Target: a longitudinal speed of sound of 4.33 km/s, within 0.30 km/s, among 11 crystals with the wurtzite structure. Candidates are calculated one at a time with PBE in VASP.

The table below lists the mean nearest-neighbour distance of every candidate, taken from earlier calculations.

\begin{tabular}{lr}
\hline
candidate & mean nearest-neighbour distance (Å) \\
\hline
GaN & 1.968 \\
AlP & 2.381 \\
WC & 1.988 \\
MgO & 1.990 \\
BN & 1.567 \\
HgTe & 2.881 \\
InN & 2.184 \\
MgTe & 2.817 \\
BSb & 2.280 \\
InSb & 2.870 \\
AlN & 1.902 \\
\hline
\end{tabular}

For crystals with the wurtzite structure, earlier results indicate that longitudinal speeds of sound mostly fall as mean nearest-neighbour distances rise. Candidates are chosen accordingly.

The search begins with HgTe, which gives 2.63 km/s.

That is too low. Next comes a crystal with a smaller mean nearest-neighbour distance: MgTe, at 2.817 Å. It gives 3.70 km/s.

The value is too low. AlP, with a smaller mean nearest-neighbour distance of 2.381 Å, comes next and gives 7.89 km/s.

In total, three runs were made. The wanted mean nearest-neighbour distance was expected between 2.381 Å and 2.817 Å, judging by the results and the rule that directed the search. The untried candidates all lie outside this range. The closest result belongs to MgTe: 3.70 km/s.